The task for CdZnS2 (P3m1) is to find the strain along [0001] under uniaxial stress that brings its band gap to 1.446 eV, within 0.006 eV, using PBEsol calculations in GPAW. Available settings for the runs: -3.6, -2.4, -1.2 and 0 %, and no others.

The search starts at -1.2 %, which gives 1.368 eV. The value lies below the target. Since one run cannot tell which direction helps, a second is made at -3.6 %, with 1.444 eV. That is within tolerance, so the search stops here.